Which of 13 crystals that contain boron has a band gap of 2.92 eV, within 0.10 eV? We calculate the band gap for one candidate at a time. Each run uses G0W0@PBE in VASP 6.6.1. Before these calculations, all structures were relaxed with PBE.

Each candidate comes with a known mean atomic mass. Here are the values.

```
candidate,structure,mean atomic mass (u)
Al3BP4,P-43m,26.96
Al3BN4,P-43m,18.47
GaIn2BN4,Pm,45.78
GaInB2N4,P-42m,32.77
BC2N,P222_1,12.21
Al3BAs4,P-43m,48.93
Sc2Al3BN6,P3m1,22.14
BP,wurtzite,20.89
Al2BN3,Immm,17.80
Al2BAs2P,Imm2,40.93
AlIn2BN4,P3m1,40.43
CaSnB2O6,R-3,27.64
B4PN3,P-43m,14.53
```

Among crystals that contain boron, a higher mean atomic mass mostly goes with a smaller band gap. This is known from earlier results. It guides the choice of candidates.

The first candidate is BP. Its band gap comes out as 1.77 eV. This is too low. So we pick a crystal with a lower mean atomic mass: BC2N, with 12.21 u. It gives 3.54 eV. A straight line through the last two results puts the target at a mean atomic mass of about 15.25 u. Of the remaining candidates, B4PN3 comes nearest, with 14.53 u. It gives 2.90 eV. This crystal meets the tolerance. The search ends after three runs.